This search concerns 9 crystals of space group Pmmm that contain nickel, of which one with a net spin moment per atom within 0.030 μB of 1.392 μB is to be found. Each candidate is evaluated separately in FLEUR with PBEsol. The density of states near the Fermi level of each candidate is known from earlier calculations and is listed below.

```
candidate,DOS within 0.2 eV of the Fermi level (states/eV per atom)
CoNiPd2,1.185
Ni2PdPt,1.524
Ni3Pd,1.641
Fe2Co3Ni3,0.847
FeNi3,1.018
MnNiPdPt,0.952
ZnFeNi2,0.670
MnFeCoNi5,0.805
Fe2Ni3Au3,1.230
```

Among crystals of space group Pmmm that contain nickel, a higher density of states near the Fermi level has mostly been found together with a smaller net spin moment per atom in earlier results, and the search is guided accordingly.

Starting with Fe2Ni3Au3, a value of 0.996 μB was obtained. Being below the target, the result points to a lower density of states near the Fermi level. For Fe2Co3Ni3 (density of states near the Fermi level 0.847 states/eV per atom), the calculation gave 1.494 μB. A linear estimate from the last two points places the target near a density of states near the Fermi level of 0.925 states/eV per atom. The closest remaining candidate is MnNiPdPt, at 0.952 states/eV per atom, which yielded 1.131 μB. After three runs, the search was concluded. According to the guiding rule and the values computed so far, a suitable crystal would be expected to have a density of states near the Fermi level in the range from 0.847 states/eV per atom to 0.952 states/eV per atom. None of the remaining candidates lies in this range. Of the crystals examined, Fe2Co3Ni3 came closest, with 1.494 μB.